This search targets a volume per atom of 22.8 Å³, within 0.1 Å³, for As2Se3 (C2/m), varying the pressure. All runs use r2SCAN+D3(BJ) in VASP. Calculations are available only at the following settings: 0, 1.5, 3 and 4.5 GPa.

The first run, at 0 GPa, gives 24.0 Å³. It is known that pressure lowers the volume per atom. As the value was too high, the search moved to 3 GPa, and the result was 22.0 Å³. A straight line through the last two runs reaches the target at about 1.8 GPa. The nearest available setting is 1.5 GPa, which gives 22.8 Å³. The deviation from the target is within the tolerance. The search therefore ends.

The table below lists all runs described above, in the order in which they were made.

```json
[
  {"pressure (GPa)": 0, "volume per atom (Å³)": 24.0},
  {"pressure (GPa)": 3, "volume per atom (Å³)": 22.0},
  {"pressure (GPa)": 1.5, "volume per atom (Å³)": 22.8}
]
```